Target band gap 6.21 eV, tolerance 0.20 eV, among 15 crystals that contain oxygen. Calculations one candidate at a time, PBE in CP2K 2026.2.

Candidates and their mean nearest-neighbour distance from prior calculations:

```
candidate   structure  mean nearest-neighbour distance (Å)
ReWMoO9          P3m1                                1.880
Nb5SbO6        I4/mmm                                2.101
BaTi3Pb2O9       Cmmm                                2.158
Na2CO3           C2/m                                1.691
Sr2CrAgO4      P4/mmm                                2.230
Ca2TiSnO6        I4/m                                2.078
WSbO5            Pnma                                1.908
Sr2TiNbO6        I4/m                                2.148
NiO              R-3m                                2.103
Na2O            Pn-3m                                2.199
Mg4ZrSiO8        C2/m                                1.922
Sr3GaPO7       P6_3mc                                1.849
Ti2NbWO8         Immm                                1.984
SiO2             Imma                                1.618
W4BO            I-4m2                                2.168
```

For crystals that contain oxygen, mean nearest-neighbour distance and band gap have mostly moved in opposite directions in earlier results: a larger mean nearest-neighbour distance, a smaller band gap. Candidates are picked accordingly. The first candidate, Na2CO3, gives 3.88 eV. Being below the target, this result points to a crystal with a smaller mean nearest-neighbour distance. SiO2, whose mean nearest-neighbour distance is 1.618 Å, gives 6.13 eV. This crystal is the one sought. Search complete.